Among 10 crystals that contain magnesium, the question is which has a mean nearest-neighbour distance of 2.03 Å, within 0.04 Å. To answer it, candidates are calculated in turn with CHGNet 0.3.0 in the chgnet package.

Before the search begins, the mean atomic mass is already available for every candidate, as shown below.

\begin{tabular}{lr}
\hline
candidate & mean atomic mass (u) \\
\hline
MgCr2O4 (spinel) & 27.5 \\
MgZnTe2O8 (P2) & 39.4 \\
YMg (CsCl type) & 56.6 \\
MgCd2HgO4 (R3m) & 64.2 \\
Sr4MgHf3O10 (I-4m2) & 59.5 \\
Mg2SeS (P-4m2) & 39.9 \\
MgAl2Ga2CdO8 (Imm2) & 32.7 \\
MgSO4 (Cmcm) & 20.1 \\
MgGeO2 (P3m1) & 32.2 \\
MgZnTe2 (R-3m) & 86.2 \\
\hline
\end{tabular}

To choose among the candidates, we use what earlier results for crystals that contain magnesium show: a higher mean atomic mass mostly comes with a larger mean nearest-neighbour distance.

The first calculation, for MgZnTe2, gives a mean nearest-neighbour distance of 2.94 Å. Since the result lies above the target, we turn to a crystal with a lower mean atomic mass. This is YMg, at 56.6 u, and it gives 3.29 Å. Contrary to the rule of thumb, YMg takes the value further from the target. Clearly the mean atomic mass is not the only factor, and we go on. Since the result lies above the target, we turn to a crystal with a lower mean atomic mass. This is MgCr2O4, at 27.5 u, and it gives 2.01 Å. This is close enough to 2.03 Å, so this crystal is the answer to the search.